### Finding the biaxial strain in the (0001) plane that gives Al8Sb3AsP4 (R3m) the wanted volume per atom

The question is at which biaxial strain in the (0001) plane the volume per atom of Al8Sb3AsP4 (R3m) reaches 22.89 Å³, within 0.08 Å³. I answered it with PBEsol calculations in VASP 6.6.1. Runs are limited to -4.5, -3, -1.5 and 0 %, and no other settings are available.

Starting at 0 %, the result is 23.86 Å³. The value so far is too high. Since stretching a crystal usually gives it more volume, the next setting to try is -3 %, which gave 22.84 Å³. Good enough, as it's inside the tolerance, and the search ends there.